## Determination of the biaxial strain in the (100) plane at which YSc4InN6 (Cm) attains a specified mean nearest-neighbour distance

For YSc4InN6 (Cm), the biaxial strain in the (100) plane is to be found at which the mean nearest-neighbour distance equals 2.2254 Å within 0.0004 Å. Runs are made with PET-OMAD-S in UPET 0.3.1. Calculations are available only at the settings -1, 0, +1 and +2 %.

The initial run is carried out at +2 % and gives 2.2188 Å. The first run was made at an extreme of the available settings, and the value obtained was too low. Only the settings on one side therefore remain, and 0 % is taken next. It gives 2.2264 Å.

As the target is enclosed by the runs at 0 % and +2 %, the intermediate setting +1 % is chosen. It gives 2.2253 Å. The tolerance is met, and no further runs are needed. In all, three runs were made. From interpolation between the runs, about +0.91 % is estimated for exactly 2.2254 Å.

The runs described above are listed below in the order in which they were carried out.

| strain (%) | mean nearest-neighbour distance (Å) |
|---|---|
| 2 | 2.2188 |
| 0 | 2.2264 |
| 1 | 2.2253 |